The biaxial strain in the (001) plane required for LaSF (P4/nmm) to have a c-axis lattice thermal conductivity at 300 K of 3.72 W/(m K), within a tolerance of 0.06 W/(m K), is found through a series of PET-MAD-S 1.6 calculations in UPET. Calculations are available only at the settings -1.5, 0, +1.5 and +3 %.

Starting at 0 %, the calculation returns 4.13 W/(m K).
As the value exceeds the target and the direction of change is not yet known, a further run at +1.5 % is made. It yields 3.70 W/(m K).
With the result inside the tolerance, the search is complete after two runs.
The runs, interpolated, indicate that 3.72 W/(m K) is met exactly at about +1.43 %.